The search covers 10 crystals of space group Imm2 that contain nitrogen, with the goal of a density of 10.031 g/cm³ within 0.300 g/cm³. One candidate at a time is calculated with PBEsol, run in VASP.

For all candidates, the mean atomic mass is known in advance, as shown below.

| candidate | mean atomic mass (u) |
|---|---|
| SrSn6N8 | 60.80 |
| B5P3N2 | 17.50 |
| Ga5P3N2 | 46.96 |
| TiSnP2N6 | 31.26 |
| Al5P3N2 | 25.58 |
| TiW3N2 | 104.57 |
| Zr4NbC3N2 | 52.18 |
| Al2InAs2N | 55.44 |
| WMo3N2 | 83.28 |
| TaNb5N6 | 60.79 |

The search is guided by a trend seen in earlier results for crystals of space group Imm2 that contain nitrogen, where a higher mean atomic mass mostly comes with a higher density.

The search starts with B5P3N2. Its calculated density is 3.193 g/cm³. The result lies below the target, so the next choice is SrSn6N8, with a higher mean atomic mass of 60.80 u. This gives 5.490 g/cm³. As the result falls short of the target, we turn to a crystal with a higher mean atomic mass, namely WMo3N2 (83.28 u), which yields 11.613 g/cm³. No untried candidate has a mean atomic mass between 60.80 u and 83.28 u, which is the range that the results and the search rule point to. The nearest value found was 11.613 g/cm³, for WMo3N2. For this reason the search is closed without a match.